The biaxial strain in the (100) plane is varied until the volume per atom of Zr3HfO8 (I-42m) lies within 0.020 Å³ of 11.357 Å³. The volume per atom is obtained with PET-OMat-S in UPET. Only the settings -0.75, 0, +0.75 and +1.5 % are available for calculation.

A first calculation at 0 % gives 11.479 Å³.

The search has so far given a value that is too high. We used the fact that stretching a crystal usually gives it more volume to choose the next setting. That setting is -0.75 %. The result is 11.344 Å³.

The target is met within the tolerance. The search ends with this run.

Exactly 11.357 Å³ corresponds to about -0.678 % when interpolated between the runs.